The task is to find the strain along [0001] under uniaxial stress for which the minimum direct gap of SrMg2As2 (P-3m1) equals 3.372 eV, allowing 0.003 eV. Runs are done with TASK in GPAW. Geometries: taken from a prior relaxation with PBEsol. We are restricted to 0, +1.5, +3 and +4.5 %. Any other setting cannot be run.

Run 1, at 0 %, gives 3.377 eV.

An end setting was used first and its value is too high. Only one side is left to search, and +1.5 % comes next, with 3.363 eV. Result: no setting found. 0 % and +1.5 % bracket the target of 3.372 eV but both miss it by more than the tolerance, and no setting lies between them. Best is 0 % (3.377 eV). Linear estimate for the target: about +0.5 %.